ZnCd3Te2Se2 (Amm2): finding the strain along [001] under uniaxial stress that gives the wanted volume per atom

At what strain along [001] under uniaxial stress does the volume per atom of ZnCd3Te2Se2 (Amm2) come to 29.418 Å³ within 0.009 Å³? I determined this with vdW-DF-cx calculations in SIESTA. The available runs cover -3.6, -2.4, -1.2 and 0 % and nothing in between.

At 0 % the result is 29.532 Å³. With the value too high, I used what is known from physics: stretching a crystal usually gives it more volume. That pointed me to -1.2 %, and the run gave 29.473 Å³. Drawing a straight line through the last two results puts the target at about -2.3 %. At -2.4 %, the nearest setting I can use, the result is 29.412 Å³. That is close enough, so no further runs were needed.